What biaxial strain in the (100) plane gives Mg2SiSnN4 (I-4) an in-plane stress of −3.3 GPa, within 0.3 GPa? PET-OMat-S calculations in UPET provide the answer. Calculations are available only at -1.5, -0.75, +0.75 and +1.5 %.

The first run, at +0.75 %, gives 1.5 GPa. −1.5 % comes next and gives −3.4 GPa. It was chosen because the value so far is too high and more stretching needs more tensile stress. That lies close enough to the target of −3.3 GPa, and the search stops here.